### Dependence of the in-plane stress of Na3AlSeC (Ima2) on biaxial strain in the (001) plane

The biaxial strain in the (001) plane at which the in-plane stress of Na3AlSeC (Ima2) reaches -1.38 GPa, within 0.10 GPa, is sought by calculations with PBEsol in GPAW. Only the settings -2, -1, +1 and +2 % are available for runs.

The first run, at -1 %, gives -0.64 GPa. The value obtained so far is too high. Since more stretching needs more tensile stress, -2 % was run next, and -1.35 GPa was obtained. This is within the tolerance, and the search ends after two runs.